Using VASP 6.6.1 with PBEsol, we look for the pressure at which the change in volume per atom of LiBr (rock salt) comes to -24.28 %, to within 0.80 %. Sampling is restricted to 5, 10, 15 and 20 GPa, with nothing in between.

With 5 GPa as the starting point, the value is -12.16 %.

Too high: that was the outcome of the first run, made at the end of the available range. With the search now confined to one side, 15 GPa is tried next and gives -24.38 %. Target reached: 15 GPa gives -24.38 %, close enough to -24.28 %, after two runs in all.